The task is to find the biaxial strain in its plane at which the mean nearest-neighbour distance of GaGeSbTe4 (single layer) reaches 2.9344 Å, within 0.0020 Å. We answer this with PBEsol calculations in CP2K. The available settings are 0, +1.2, +2.4 and +3.6 %. Nothing in between can be computed.

The first setting is 0 %, which gives 2.9084 Å. The result so far is too low. Since stretching a crystal usually moves its atoms apart, the next run uses +1.2 %, which gives 2.9206 Å.

Drawing a straight line through the last two results, the target lies near +2.6 %. The nearest available setting, +2.4 %, gives 2.9331 Å. That falls within the tolerance, so the search is finished.